# Worked exercise: setting the Fermi velocity of TaRu3 (Cu3Au type) through the strain along [110] under uniaxial stress

For TaRu3 (Cu3Au type), the question was which strain along [110] under uniaxial stress would bring the Fermi velocity to 4.973 ×10⁵ m/s, within 0.005 ×10⁵ m/s. Runs with LDA in GPAW 26.7.0 were made to settle it. Runs could be carried out only at 0, +0.5, +1 and +1.5 %, so the search was restricted to these settings.

The search started with a run at 0 %, which gave 5.070 ×10⁵ m/s. With the first run at the end of the available range and its result too high, every remaining candidate lay on one side. We took +1 % next and obtained 5.014 ×10⁵ m/s. The linear estimate from the last two runs was about +1.73 %. The closest setting available was +1.5 %, and it gave 4.976 ×10⁵ m/s. The result was close enough to 4.973 ×10⁵ m/s, within the tolerance, and the search stopped here.